Among 16 crystals of space group Pm, which one has a mean nearest-neighbour distance of 1.91 Å to within 0.03 Å? We calculate the mean nearest-neighbour distance with PBE in CP2K, taking one candidate at a time. For every candidate we already know the mean atomic mass, as given in the following table.

| candidate | mean atomic mass (u) |
|---|---|
| CoNi2PtSi4 | 60 |
| Ti2NiPtSi4 | 58 |
| HfCo2PdSi4 | 64 |
| Hf3Ge3N8 | 62 |
| Ti3GeO8 | 29 |
| Cu2SeS3 | 50 |
| NbCo3Ru3Mo | 84 |
| Ti3VSi4 | 38 |
| SiGe2SnO8 | 35 |
| BaSr3Zr4O12 | 48 |
| ZrNiPt2Ge4 | 104 |
| HfTa2W3C6 | 97 |
| Zr2PtWSi4 | 84 |
| AlGaIn3Sb5 | 105 |
| Pt2Ru2Si3Ge | 94 |
| Zr3NiSi4 | 56 |

The search is guided by a trend seen in earlier results for crystals of space group Pm, namely that those with a higher mean atomic mass mostly also have a larger mean nearest-neighbour distance. The first candidate is Zr2PtWSi4. Its mean nearest-neighbour distance is 2.53 Å. We are above the target, so a crystal with a lower mean atomic mass comes next. For Ti3GeO8, with 29 u, the value is 1.84 Å. If the value changed linearly with the mean atomic mass, the target would lie at about 35 u. Of the candidates still open, SiGe2SnO8 (35 u) is the closest, and it gives 1.89 Å. This value lies within the tolerance of the target, so this crystal is the one we were looking for.